Setting the Drude plasma energy of Mo (bcc) by variation of pressure

This entry records a search for the pressure at which Mo (bcc) has a Drude plasma energy of 8.321 eV, to within 0.010 eV. All runs use LAK in VASP. Only the settings 0, 1.5, 3 and 6 GPa were available for the calculations.

The series began at 0 GPa, with a result of 8.082 eV. Because the first run was made at the extreme setting and its result was too low, the search can proceed in one direction only. The run at 3 GPa followed and gave 8.195 eV. The last two results, joined by a straight line, indicate roughly 6.3 GPa. At 6 GPa, the closest setting, the result was 8.315 eV. The result agrees with the target of 8.321 eV within the tolerance, so no further runs are needed. The search took three runs.